# Using pressure to steer La2ScAlO6 (P4/mmm) toward a chosen lattice parameter a

At which pressure does the lattice parameter a of La2ScAlO6 (P4/mmm) reach 3.9048 Å, within 0.0060 Å? We answer this with PBE calculations in Quantum ESPRESSO. Only the settings 0, 5, 10 and 20 GPa are available, so the search is limited to these values.

We start at 0 GPa and get 3.9732 Å. The current value is too high. From physics, pressure usually shortens the lattice parameters. That points us to 5 GPa, and the run gives 3.9362 Å. The linear estimate from the last two runs puts the target near 9.2 GPa. We run at 10 GPa, the closest setting available, and get 3.9034 Å. That result is close enough to the target of 3.9048 Å, and we stop after three runs.

The table below lists all runs described above, in the order in which they were made.

```
pressure (GPa)   a (Å)
0               3.9732
5               3.9362
10              3.9034
```